# Searching crystals that contain scandium for a chosen volume per atom

We look for a crystal among 12 crystals that contain scandium with a volume per atom of 12.2 Å³, to within 0.5 Å³. Each candidate is calculated separately, using PET-OMAD-S+D3(BJ) in UPET. To guide the choice, here is the mean atomic mass of every candidate, known before the search.

```
candidate  structure  mean atomic mass (u)
KScHf2O6        Amm2                  53.7
Sc3In2N5        R-3m                  43.5
ScB5N6         P-62m                  15.3
ScAl6InN8       R-3m                  27.1
ScGaIn2N4       P3m1                  50.0
Sc2GaN3       I4/mmm                  33.6
ScBi2SbS6        R3m                  77.7
YScCl6            R3                  43.3
Sc3GaN4         C2/m                  32.6
LuScV2O8       I-4m2                  37.5
Sc4AlInN6       C2/m                  33.8
ScGaP2          P3m1                  44.2
```

Earlier results for crystals that contain scandium show that those with a higher mean atomic mass mostly have a larger volume per atom. This guides which candidate to try next.

First up is Sc4AlInN6, with a result of 10.7 Å³.

The result is below the target. We move to a crystal with a higher mean atomic mass, LuScV2O8 at 37.5 u, and obtain 12.0 Å³.

This is the crystal the search was looking for.